### Matching a prescribed maximum zone-centre phonon frequency without LO shift within a set of crystals that contain chlorine

We seek, among 13 crystals that contain chlorine, a crystal whose maximum zone-centre phonon frequency without LO shift equals 235.6 cm⁻¹ to within 8.0 cm⁻¹. Each candidate is computed in turn with PBE in VASP.

As a starting point, the table below gives the bulk modulus of each candidate from earlier calculations.

```
candidate                   bulk modulus (GPa)
RbHgCl3 (cubic perovskite)                  29
Na3CuCl4 (P-43m)                            22
RbLaCl4 (R-3m)                              21
Na3Li2Cl5 (C2/m)                            26
InAgPCl (P3m1)                              42
Cs3Br2Cl (P-6m2)                            11
LiCuCl2 (P3m1)                              34
Ca6AsPCl6 (P4/mmm)                          39
Ag4Br3Cl (Pm-3m)                            40
K2BrCl (P4/mmm)                             17
YH2Cl (P6/mmm)                              56
Na4I3Cl (Pm-3m)                             17
LiAgCl2 (P3m1)                              24
```

Earlier results for crystals that contain chlorine indicate that those with a higher bulk modulus mostly have a higher maximum zone-centre phonon frequency without LO shift, which is used to guide the search. Starting with Na4I3Cl yields 139.6 cm⁻¹. Next is RbLaCl4, whose bulk modulus of 21 GPa is higher. Its result is 232.3 cm⁻¹. This identifies the crystal sought, which concludes the search.